For MgHgS2 (P3m1), the share of S replaced by Se giving a lattice parameter c of 6.7090 Å within 0.0300 Å is located by calculations with PBEsol in VASP 6.6.1. Calculations are available only at the following settings: 0, 16.7, 66.7, 83.3 and 100 %.

Run 1 is made at 83.3 % and gives 6.8610 Å. Being too high, and with the direction not yet known from one run, the result calls for a second run at 66.7 %. This gives 6.8070 Å. The linear estimate from the last two runs is about 37 %. The run is made at 16.7 %, the nearest available setting, and gives 6.6558 Å. Neither 16.7 % nor 66.7 % gives a result within the tolerance of the target value, although the target of 6.7090 Å lies between their results and no setting lies between them. The best available result is 6.6558 Å, at 16.7 %. By linear interpolation, the target would be reached near 34 %.

The table below lists all runs described above, in the order in which they were made.

```
share replaced (%)   c (Å)
83.3                6.8610
66.7                6.8070
16.7                6.6558
```